In this section I look among 12 crystals of space group P6_3mc for one whose mean nearest-neighbour distance is 2.4415 Å, to within 0.0200 Å. Each candidate was calculated in turn with GFN1-xTB, using tblite 0.8.0.

The table below gives the mean atomic mass of every candidate, which was known before the search began.

\begin{tabular}{lr}
\hline
candidate & mean atomic mass (u) \\
\hline
In3AsP2 & 80.22 \\
Ge3C & 57.48 \\
Ge3Sn & 84.15 \\
Ga3As2P & 65.00 \\
TiC & 29.94 \\
B4P3N & 18.77 \\
AlGa2As3 & 65.20 \\
SiGe2Sn & 73.01 \\
Ga2InP3 & 57.86 \\
Ga2InAs3 & 79.84 \\
In3As2P & 87.55 \\
GeC & 42.32 \\
\hline
\end{tabular}

For crystals of space group P6_3mc, previous results indicate that the mean nearest-neighbour distance is mostly larger when the mean atomic mass is higher. This tells me which candidate to take next.

For SiGe2Sn, the first candidate, I obtain 2.4895 Å. Since the value exceeds the target, the next candidate should have a lower mean atomic mass. I chose AlGa2As3 (65.20 u) and obtained 2.4588 Å. With this, I have found the crystal sought. The search took two runs.